**Screening crystals of space group P-6m2 that contain iodine for a target mean nearest-neighbour distance**

The aim is to find which of 13 crystals of space group P-6m2 that contain iodine has a mean nearest-neighbour distance of 2.688 Å, within 0.030 Å. The mean nearest-neighbour distance is calculated with PBEsol in VASP, one candidate at a time. The following table lists the candidates together with their known mean atomic mass.

| candidate | mean atomic mass (u) |
|---|---|
| Ag3IBr2 | 101.7 |
| Li2TaNbP2I2 | 75.4 |
| Mg2MoIN2 | 49.9 |
| Cs2Mg2I3Br3 | 93.5 |
| Cu2IN | 67.0 |
| Fe2AsI | 78.4 |
| KSr2AsI2 | 90.5 |
| La2Cu2I | 106.4 |
| Na2IN | 46.7 |
| La2Co2I | 104.5 |
| Zn2AsI | 83.1 |
| La2Mn2I | 102.9 |
| Zn2SbI | 94.9 |

In earlier results for crystals of space group P-6m2 that contain iodine, candidates with a higher mean atomic mass have mostly had a larger mean nearest-neighbour distance. This is used here to narrow the choice.

The first calculation, for Cu2IN, yields a mean nearest-neighbour distance of 2.071 Å. The result lies below the target, so the next choice is La2Cu2I, with a higher mean atomic mass of 106.4 u. This gives 2.874 Å. Joining the last two results with a straight line points to a mean atomic mass of about 97.3 u. Among those still untried, Zn2SbI (94.9 u) is nearest, and its result is 2.825 Å. As the result exceeds the target, we turn to a crystal with a lower mean atomic mass, namely Zn2AsI (83.1 u), which yields 2.690 Å. That value is close enough to the target of 2.688 Å, so this crystal is the one sought.